Which of 9 crystals of three elements has an effective electron mass of 0.386 mₑ within 0.030 mₑ? To answer this, candidates were calculated one after another using PBE as implemented in CP2K.

The following table lists, for each candidate, the band gap established in earlier calculations.

```
candidate         structure  band gap (eV)
Ga5InN6                  Cm           1.08
Li4AgF5                R-3m           2.25
LaLuO3     cubic perovskite           1.39
Ga3AlAs4               P3m1           0.33
Sc2GaN3                Immm           0.89
Zn3Cd4Se7              Imm2           0.57
HfGeO4                F-43m           4.57
Na2Li3F5             I4/mmm           6.75
VInC2                P6_3mc           0.53
```

For crystals of three elements, earlier calculations indicate that the effective electron mass is mostly larger where the band gap is larger. This relation informed the order in which candidates were examined.

We began with Zn3Cd4Se7, obtaining an effective electron mass of 0.063 mₑ.

This is too low, so a crystal with a larger band gap was chosen next: Li4AgF5, with a band gap of 2.25 eV. It gives 1.672 mₑ.

A straight line through the last two results puts the target at a band gap of about 0.91 eV. Of the remaining candidates, Sc2GaN3 comes closest (0.89 eV), and it gives 0.391 mₑ.

This is the crystal sought, identified after three runs.